At which pressure does the lattice parameter c of LiZnSb (P6_3mc) come to 6.95 Å, within 0.02 Å? We answer this with calculations using r2SCAN in GPAW. Runs are possible only at 0, 1.5, 3 and 6 GPa, and the search therefore stays within this set.

We start at 0 GPa and obtain 7.16 Å.

So far the value is too high. We know that pressure usually shortens the lattice parameters. The next run therefore uses 3 GPa and returns 7.02 Å.

The direction is right and the step too small. We run next at 6 GPa, which yields 6.91 Å.

Neither 3 GPa nor 6 GPa gives a result within the tolerance, although the target of 6.95 Å lies between them and no setting exists in between. The closer of the two is 6 GPa with 6.91 Å. Drawing a straight line between both results, we estimate 4.9 GPa.